The minimum direct gap of 12 crystals of four elements is calculated one by one with TPSS (VASP) until one reaches 3.14 eV within 0.20 eV. Known values of formation energy from previous calculations, per candidate:

```
candidate	formation energy (eV/atom)
ZrHfN2F2 (P-4m2)	-2.3610
BaCaSn2O6 (Amm2)	-2.2373
Cs3SbAsCl9 (P3m1)	-1.4141
Rb2KAlF6 (Fm-3m)	-3.1792
ZnGa4CdO8 (F-43m)	-1.7611
Cd3TeSeS (P3m1)	-0.5098
Sr2TiPbO6 (P4/mmm)	-2.3984
Al2Ga3InP6 (P3m1)	-0.4325
ScTaPb2O6 (Amm2)	-2.4193
Rb2NaAlF6 (Fm-3m)	-3.1842
Sc2ZrPbO6 (R32)	-2.8918
Mg2HfTiO6 (Fm-3m)	-2.6137
```

Earlier results for crystals of four elements show that a higher formation energy mostly goes with a smaller minimum direct gap. This guides the choice of candidates here.

Began with Sr2TiPbO6, which gives 1.02 eV. To bring the result up, Rb2NaAlF6 is calculated next, with a lower formation energy of −3.1842 eV/atom. It gives 7.27 eV. From the last two results, linearly, target at formation energy ≈ −2.6649 eV/atom. Mg2HfTiO6 comes closest with −2.6137 eV/atom and gives 1.23 eV. Estimate by straight line: formation energy ≈ −2.7941 eV/atom. Next Sc2ZrPbO6 (−2.8918 eV/atom): 2.39 eV. A line through the last two points gives formation energy near −3.0716 eV/atom. Rb2KAlF6, at −3.1792 eV/atom, is nearest. Result 6.94 eV. Search closed without a match. From the results so far and the rule guiding the search, the wanted crystal should have a formation energy between −3.1792 eV/atom and −2.8918 eV/atom. None of the untried candidates falls in that range. Closest result: Sc2ZrPbO6, at 2.39 eV. Stopped after five runs.